**Search over shear strain between [001] and [110] for a chosen minimum direct gap in KTaO3 (cubic perovskite)**

The question is which shear strain between [001] and [110] gives KTaO3 (cubic perovskite) a minimum direct gap of 3.072 eV, within 0.020 eV. It is answered by calculations with r2SCAN, carried out in the unnamed plane-wave code. Calculations are available only at the following settings: 0, +1.8, +3.6 and +5.4 %.

A first calculation at +3.6 % gives 3.119 eV. Too high so far. To find out which way to move, a second run is made at +5.4 %, and it yields 3.034 eV. Neither +3.6 % nor +5.4 %, which are neighbouring settings, gives a result within the tolerance, although the target of 3.072 eV lies between their values. The better of the pair is +5.4 %, giving 3.034 eV. Interpolating linearly, the target would be met at about +4.6 %.